**Tuning the mean nearest-neighbour distance of ScAlN2 (R3m) by pressure**

The target is a mean nearest-neighbour distance of 1.9179 Å for ScAlN2 (R3m), with a tolerance of 0.0020 Å. We vary the pressure and compute each setting with LDA in CP2K 2026.2. The setup permits runs at 0, 4, 8 and 16 GPa. No intermediate or further settings enter the calculation.

Starting at 0 GPa, we find 1.9308 Å. The current value is too high. Since pressure usually brings the atoms closer together, the search moves to 4 GPa, which gives 1.9169 Å. With this result inside the tolerance around the target of 1.9179 Å, the search concludes after two runs.